Problem: find a crystal among 11 sheets that contain sulfur with an electron affinity of 4.8 eV, within 0.1 eV. Method: calculate the electron affinity with PBE in CP2K 2026.2, candidate by candidate. These calculations use structures that had already been relaxed with PBE+D3(BJ).

The table below lists the band gap of every candidate, taken from earlier calculations.

| candidate | form | band gap (eV) |
|---|---|---|
| WS2 | 4 layers | 1.081 |
| HfPt2S6 | single layer | 1.338 |
| Hf3TiS8 | 2 layers | 0.677 |
| HfSn2S6 | single layer | 1.026 |
| Hf2TiSnS8 | single layer | 0.668 |
| WMo2S6 | single layer | 1.723 |
| HfS2 | 3 layers | 1.233 |
| W2Se3S | 2 layers | 1.333 |
| ZrHf2SeS5 | single layer | 0.972 |
| MoS2 | 2 layers | 1.216 |
| WS3 | 3 layers | 1.060 |

The choice is guided by earlier results for sheets that contain sulfur, in which a larger band gap mostly comes with a smaller electron affinity. We begin with WS2. Its electron affinity comes out as 3.9 eV. To bring the value up, we pick a crystal whose band gap is smaller: Hf3TiS8, at 0.677 eV. The result is 5.7 eV. The linear estimate from the last two results is a band gap of about 0.879 eV. Of the crystals left, ZrHf2SeS5, at 0.972 eV, is nearest, and it gives 5.3 eV. Too high. A larger band gap should help, so the next candidate is WS3, with a band gap of 1.060 eV. It gives 4.8 eV. This crystal meets the target of 4.8 eV within the tolerance, so it is the one we wanted.